Calculations with r2SCAN in VASP 6.6.1 were made for one candidate after another, to find among 11 films that contain sodium one with an ionisation energy of 3.82 eV within 0.20 eV. Values of the mean nearest-neighbour distance, taken from earlier calculations, were available for all candidates and are listed below.

```
candidate       crystal structure    film  mean nearest-neighbour distance (Å)
NaZnSb(100)                P4/nmm  11.0 Å                                2.836
Na2PtC2(11-20)              P-3m1   4.5 Å                                1.874
NaBF4(001)                   Cmcm  10.3 Å                                1.547
Na3Sb(0001)              P6_3/mmc  19.1 Å                                3.101
NaMgSb(001)                P4/nmm   7.6 Å                                3.068
Na4SeS(101)                P4/mmm  15.3 Å                                2.835
BaNa2S2(11-20)              P-3m1   6.8 Å                                2.818
NaIO4(001)                 I4_1/a  11.7 Å                                1.890
NaTaN2(11-20)                R-3m   7.8 Å                                2.117
NaBiF4(11-20)                R-3m   8.0 Å                                2.235
NaYbS2(11-20)                R-3m   7.7 Å                                2.619
```

The choice of candidates followed earlier results for films that contain sodium, in which a larger mean nearest-neighbour distance mostly came with a lower ionisation energy.

Na4SeS(101) was calculated first and gave 4.16 eV.

A result that high called for a larger mean nearest-neighbour distance. The next candidate, NaZnSb(100), with a mean nearest-neighbour distance of 2.836 Å, gave 3.69 eV.

This was the crystal that had been looked for, and the search ended.